Among 10 crystals that contain manganese, which reaches a density of 14.628 g/cm³ to within 0.200 g/cm³? UPET 0.3.1 calculations with PET-OMat-S, one candidate at a time, will tell.

The candidates and their known mean atomic mass:

```
candidate,mean atomic mass (u)
MnFePdPt (Pmm2),103
MnCoNi4Pt2 (Pmm2),92
MnW (P4/mmm),119
Mn2NiAuSb2 (P-62m),102
ScMn2 (P6_3/mmc),52
Mn4Fe3Co4Ni4Cu (I4mm),58
Sr2MnO4 (I4/mmm),42
MnAlCo2 (P4_2/mmc),50
Mn6AlAgC2 (P4/mmm),49
Mn2FeCo3P3 (Amm2),48
```

Earlier results for crystals that contain manganese show that those with a higher mean atomic mass mostly have a higher density. This guides the choice of candidates.

The calculation for ScMn2, the first candidate, yields 6.103 g/cm³. Since that is too low, MnW, with a higher mean atomic mass of 119 u, is next. Result: 14.685 g/cm³. This crystal is the one sought, and the search ends here.